A target minimum direct gap among crystals of space group R-3m

Which of 10 crystals of space group R-3m comes to a minimum direct gap of 2.134 eV, within 0.090 eV, is found by calculating the candidates one after another with PBE in Quantum ESPRESSO. Before these calculations, each structure was relaxed with another method, PBEsol.

The mean atomic mass needs no new calculation, since it is known for every candidate. Here it is.

| candidate | mean atomic mass (u) |
|---|---|
| CdPb3Se4 | 131.2 |
| CdPb3S4 | 107.8 |
| YSc2In2N5 | 47.8 |
| NaAgCl2 | 50.4 |
| In2BrCl | 86.2 |
| Mg2SeS | 39.9 |
| LiAgCl2 | 46.4 |
| CdPb3Te4 | 155.6 |
| PtGeF6 | 47.7 |
| NaBiS2 | 74.0 |

The choice of candidates is guided by what earlier results show for crystals of space group R-3m: a higher mean atomic mass usually comes with a smaller minimum direct gap.

Starting with YSc2In2N5, we find a minimum direct gap of 1.198 eV.

To bring the value up toward the target, we take Mg2SeS, with a lower mean atomic mass of 39.9 u. Its result is 2.761 eV.

Following a straight line through the latest pair of results gives a mean atomic mass of about 43.1 u. At 46.4 u, LiAgCl2 is the closest candidate left, and it gives 3.059 eV.

Contrary to what the mean atomic mass suggested, LiAgCl2 takes the result further from the target. The rule of thumb has its limits, and we carry on. To bring the value down toward the target, we take PtGeF6, with a higher mean atomic mass of 47.7 u. Its result is 2.171 eV.

The target of 2.134 eV has now been reached closely enough, and this crystal ends the search after four runs.